This entry records a search among 9 crystals of space group I-4 for one with a minimum direct gap of 0.9 eV, within 0.2 eV. Candidates are calculated one after another with r2SCAN, using VASP 6.6.1.

The candidates and their formation energy, taken from earlier calculations, are shown below.

| candidate | formation energy (eV/atom) |
|---|---|
| TiGeO4 | -2.49 |
| ZnAg2SnS4 | -0.50 |
| Sc2CdS4 | -1.56 |
| YScGa2N4 | -1.14 |
| AlIn2AsN4 | -0.11 |
| CsLiTeO4 | -1.62 |
| Cd2SiSnP4 | -0.22 |
| Zr2SiGeO8 | -3.11 |
| YAlIn2N4 | -0.85 |

The choice is guided by earlier results for crystals of space group I-4: in these, the minimum direct gap is mostly smaller where the formation energy is higher. The first calculation, for Zr2SiGeO8, gives a minimum direct gap of 4.8 eV. Since this lies above the target, the next candidate is ZnAg2SnS4, with a higher formation energy of -0.50 eV/atom. It gives 1.0 eV. With this result the crystal sought has been found, and the search ends.